The task is to find the biaxial strain in the (001) plane at which the minimum direct gap of SiGe (zinc blende) reaches 1.76 eV, within 0.01 eV. We answer it with PBEsol calculations in GPAW 26.7.0. Calculations are available only at -2.4, -1.6, -0.8 and 0 %, so the answer has to be chosen from among these settings.

The search opens with a run at 0 %, which gives 1.58 eV.

We started at one end of the available settings, and the value there is too low. Only the settings on the opposite side can help, so the next run uses −0.8 % and yields 1.64 eV.

A straight line through the last two runs reaches the target at about −2.40 %. The nearest available setting is −2.4 %, which gives 1.76 eV.

The result agrees with 1.76 eV to within the tolerance, and no further runs are needed.